Among 9 crystals that contain hydrogen, which one reaches a band gap of 4.23 eV within 0.10 eV? The band gap is calculated for a single candidate at a time, using HSE06@PBE in GPAW 26.7.0. Before these calculations, the structures were relaxed with a different method, PBE. For every candidate we already know the mean atomic mass, given in the following table.

| candidate | structure | mean atomic mass (u) |
|---|---|---|
| YHO2 | Pmn2_1 | 30 |
| GaHO2 | Pa-3 | 26 |
| Cs3HBr2 | P-6m2 | 93 |
| InHO2 | Pmn2_1 | 37 |
| BaLiPdH3 | P6_3/mmc | 42 |
| SrH2 | Pnma | 30 |
| NaLiH4Cl2O2 | Cmcm | 14 |
| AlTlH4 | I-4m2 | 39 |
| Cs2HF | R-3m | 71 |

For crystals that contain hydrogen, earlier results suggest that the band gap is mostly smaller where the mean atomic mass is higher. We let this guide the search.

The first candidate is YHO2, and its band gap comes out as 6.42 eV. To bring the result down, we choose Cs3HBr2, whose mean atomic mass is higher at 93 u. The calculation gives 3.64 eV. From the last two results, a straight line reaches the target at a mean atomic mass of about 80 u. We take Cs2HF (71 u), the nearest remaining candidate, and get 4.20 eV. With this result inside the tolerance, the search has found its crystal after three runs.